### The volume per atom of WMo3O12 (Pm) as a function of biaxial strain in the (001) plane: locating a target value

We look for the biaxial strain in the (001) plane that brings the volume per atom of WMo3O12 (Pm) to 12.994 Å³, allowing a tolerance of 0.005 Å³. The calculations use rVV10 in the unnamed code. Since calculations could be done at 0, +0.5, +1 and +1.5 % only, the question must be answered among these values.

Starting at +1 %, we find 12.957 Å³. At present the result is too low. We know that stretching a crystal usually gives it more volume, and this points towards +1.5 %. That setting gives 12.995 Å³. This is within the tolerance, so the search ends here.